**A target change in volume per atom among mercury-doped crystals**

Here the search runs over 14 mercury-doped crystals. The aim is a change in volume per atom of 1.2 %, within 0.1 %, and each candidate is calculated separately with MACE-MPA-0 in MACE 0.3.16. For each candidate, the distance to the site's neighbours is already known from previous calculations, and the table below gathers them.

```
candidate   crystal structure                      defect  mean distance to neighbours (Å)
Ga                       Cmce  Hg-doped, cell of 32 atoms                           2.8507
LiTaO3                    R3c  Hg-doped, cell of 40 atoms                           2.4379
InAgSe2                  R-3m  Hg-doped, cell of 28 atoms                           2.9180
AlAgSe2                 I-42d  Hg-doped, cell of 32 atoms                           2.6847
GaAlP2                   P3m1  Hg-doped, cell of 36 atoms                           2.5827
Li2TaNbO6                  R3  Hg-doped, cell of 40 atoms                           2.4330
Ag2BiO3                    Pc  Hg-doped, cell of 24 atoms                           2.0788
GaPt                    P2_13  Hg-doped, cell of 32 atoms                           2.8169
SrLi4S2Br2             P4/mmm  Hg-doped, cell of 36 atoms                           2.8757
EuAl2GaAs                P3m1  Hg-doped, cell of 30 atoms                           2.9156
AlIn3O6                    R3  Hg-doped, cell of 40 atoms                           2.4263
Ga2InCuO4               P-6m2  Hg-doped, cell of 32 atoms                           2.2946
AlGaSbAs                 Pmm2  Hg-doped, cell of 32 atoms                           2.7294
Cu2O                    Pn-3m  Hg-doped, cell of 24 atoms                           2.3815
```

Earlier results for mercury-doped crystals show that those with a larger distance to the site's neighbours mostly have a smaller change in volume per atom. This guides the choice of the next candidate.

For Hg-doped LiTaO3, the first candidate, the calculation gives a change in volume per atom of 3.6 %. The result lies above the target. We therefore turn to a crystal with a larger distance to the site's neighbours, namely Hg-doped InAgSe2 (2.9180 Å), and obtain 0.1 %. The two latest results, taken on a straight line, point to a distance to the site's neighbours of roughly 2.7671 Å. We choose Hg-doped AlGaSbAs, whose distance to the site's neighbours of 2.7294 Å is the nearest remaining, and obtain 1.3 %. This crystal is therefore the one we were looking for.